### Density of Hf4Co7Ge6 (Im-3m) as a function of pressure

For Hf4Co7Ge6 (Im-3m), we look for the pressure that brings the density to 11.596 g/cm³, to within 0.020 g/cm³, using PET-OMAD-S calculations in UPET 0.3.1. For this, the options are 0, 2.5, 5 and 7.5 GPa, with nothing outside that list.

The search opens with a run at 0 GPa. The result is 11.168 g/cm³. The value so far is too low. Since pressure raises the density, the next run uses 5 GPa, which gives 11.467 g/cm³.

The last two runs, joined by a straight line, suggest about 7.2 GPa. At 7.5 GPa, the nearest setting on offer, the result is 11.607 g/cm³. The run at 7.5 GPa gives 11.607 g/cm³ and meets the target. The search took three runs in total.